Crystals of space group P4mm and their Young's moduli: finding a match

The goal is a Young's modulus of 82.2 GPa, with a tolerance of 10.0 GPa, among 13 crystals of space group P4mm. We work through them one by one with PET-MAD-S 1.6 calculations in UPET.

From earlier calculations, we already know the volume per atom of each candidate:

| candidate | volume per atom (Å³) |
|---|---|
| MoTeO6 | 13.712 |
| CuAu2Sn | 17.875 |
| Cs2Na2PBr | 35.147 |
| Ta2NbRu4W | 15.561 |
| Ca2Cd6SiGe | 23.303 |
| Ba2Cd2BiAsF2 | 25.201 |
| Cs2Na2TeS | 34.804 |
| BaSrZn2N2F2 | 15.154 |
| Nb2W2CN | 12.767 |
| Nb2CuAg | 16.493 |
| RbTi2PC | 23.136 |
| W2SO5 | 18.106 |
| NbWSi2Ge2 | 14.721 |

So for crystals of space group P4mm, the earlier results suggest a rule: when the volume per atom is larger, the Young's modulus is mostly lower. We use that to pick candidates.

For the first run we take Nb2W2CN and get 351.1 GPa. The result is above the target, so we pick a crystal with a larger volume per atom, namely Ba2Cd2BiAsF2 at 25.201 Å³, and get 56.4 GPa. Using a straight line through the two latest results, we'd want a volume per atom of about 24.112 Å³. Among those left, Ca2Cd6SiGe is nearest at 23.303 Å³, and its result is 45.5 GPa. The rule of thumb doesn't hold for Ca2Cd6SiGe: the result got further from the target, so other things matter besides the volume per atom. Since that's too low, we look for a smaller volume per atom. For RbTi2PC the volume per atom is 23.136 Å³, and the result is 43.2 GPa. Against what the rule of thumb suggests, RbTi2PC takes us further from the target, which shows the volume per atom isn't the whole story. We're under the target, so the next candidate should have a smaller volume per atom. W2SO5 has 18.106 Å³, and it comes out at 78.5 GPa. So this crystal is the match, and the search ends after five runs.